We seek the biaxial strain in the (100) plane for which the density of K2PdCl4 (P4/mmm) equals 2.631 g/cm³ within 0.010 g/cm³. The calculations are done with PBEsol using VASP. Runs were possible only at the settings 0, +1.2, +2.4 and +3.6 %.

Run one is at 0 %, with a result of 2.715 g/cm³. The result so far is too high. It is known that stretching a crystal usually lowers its density. The next run therefore uses +1.2 %. It gives 2.664 g/cm³. The last two runs suggest, on a straight line, a setting of about +2.0 %. The closest available choice is +2.4 %, which gives 2.613 g/cm³. Between +1.2 % and +2.4 % there is no further setting to try. The target of 2.631 g/cm³ falls between their results, yet neither is close enough. Of the two, +2.4 % comes closest with 2.613 g/cm³. A straight line through both results crosses the target at roughly +2.0 %.

All runs are collected in the following table. They appear in the order in which they were carried out.

```
strain (%)	density (g/cm³)
0	2.715
1.2	2.664
2.4	2.613
```